Which biaxial strain in the (0001) plane gives MoSeS (P-6m2) a density of 6.27 g/cm³, within 0.01 g/cm³? Each run is a MACE-MPA-0+D3(BJ) calculation in MACE 0.3.16. The available settings are -2.4, -1.6, -0.8 and 0 %, and no runs can be made at other values.

At 0 % the calculation gives 6.04 g/cm³. Current value: too low. It is known that stretching a crystal usually lowers its density. This points to -1.6 % as the next setting, and it gives 6.19 g/cm³.

On a straight line through the last two runs, the target falls at about -2.45 %. The run at -2.4 %, closest to that, gives 6.27 g/cm³. That is near enough to 6.27 g/cm³, so the search ends after three runs.

Each run from the text above is listed below in the sequence in which it was done.

| strain (%) | density (g/cm³) |
|---|---|
| 0 | 6.04 |
| -1.6 | 6.19 |
| -2.4 | 6.27 |